# Finding the pressure that gives NbRu (P4/mmm) a chosen lattice parameter c

We ask at which pressure the lattice parameter c of NbRu (P4/mmm) reaches 3.346 Å, within 0.004 Å, and answer with PBEsol calculations in VASP. Here the calculation accepts only a few settings, namely 0, 5, 10, 15 and 20 GPa.

We start with 0 GPa and obtain 3.367 Å. The last value is too high, and pressure usually shortens the lattice parameters. So we step to 5 GPa, where the calculation returns 3.344 Å.

We are now within the tolerance, so no further run is needed. The search takes two runs in total. For exactly 3.346 Å, interpolation between the runs suggests about 4.57 GPa.